## Search over pressure for a target volume per atom of Y2InN3 (P-3m1)

For Y2InN3 (P-3m1), the question is which pressure gives a volume per atom of 13.58 Å³ within 0.05 Å³. Each run is an r2SCAN calculation in the unnamed code. The entries for this crystal cover 0, 5, 10 and 15 GPa and no other settings.

The first run, at 0 GPa, gives 13.94 Å³. So far the value is too high. It is known that pressure lowers the volume per atom. Accordingly 5 GPa is tried next and yields 13.56 Å³. This value is close enough to 13.58 Å³, so no further runs are needed. Total: two runs.